At which thickness of a film with (001) faces does the minimum direct gap of BaSe (rock salt) reach 1.91 eV, within 0.01 eV? Answered by WC calculations in PySCF 2.15.1. Before these runs, each structure was relaxed with PBEsol. Runs are possible only at 6.6, 9.9, 13.1 and 16.4 Å.

Beginning at 16.4 Å: 1.83 eV.

Too low at the first run, which used the outermost setting. The next run therefore uses 13.1 Å and gives 1.87 eV.

Still short of the target. Continuing to 6.6 Å gives 2.09 eV.

Target between 6.6 Å and 13.1 Å, so a run at 9.9 Å: 1.91 eV.

That meets the target of 1.91 eV within tolerance after four runs. Search complete.